This section looks for the pressure that gives BAs (zinc blende) a change in volume per atom of -9.82 %, allowing a tolerance of 0.30 %. The calculations were carried out with PET-OMat-S in UPET 0.3.1. It should be said that runs could only be carried out at 4, 8, 12 and 16 GPa, and no intermediate settings were considered.

The first run, at 12 GPa, gives -7.67 %.

Since this is too high and a single run gives no direction, a second run followed at 16 GPa, giving -9.67 %.

This lies close enough to the target of -9.82 %, and the search was therefore stopped after two runs.